Using PBE+D3 in SIESTA 5.4.2, we search for the number of layers at which the band gap of In2SeS (P3m1) equals 0.847 eV within 0.050 eV. The atomic positions and cell shapes were relaxed with PBE+D3(BJ) first. The available runs cover 1, 2, 3 and 4 layers, and no other settings.

Starting at 1 layer, we obtain 1.856 eV. With 3 layers, the next run gives 1.002 eV. This is the only direction left, because the first run used the last setting at one end of the range and its value was too high. That moved toward the target, but not far enough. The next run is further on, at 4 layers, and gives 0.839 eV. This is within the tolerance, so the search ends here.